Calculations with PW91 in SIESTA are used to determine the strain along [100] under uniaxial stress at which the volume per atom of Si3Sn (P-4m2) equals 23.98 Å³, within 0.02 Å³. Calculations are available only at the following settings: -2.4, -1.6, -0.8 and 0 %.

The first run, at 0 %, gives 24.32 Å³. It is known that stretching a crystal usually gives it more volume. As the value was too high, the search moved to −0.8 %, and the result was 24.21 Å³. Linear estimation from the last two runs places the target near −2.47 %. The closest available setting, −2.4 %, gives 23.97 Å³. The deviation from the target is within the tolerance. The search therefore ends.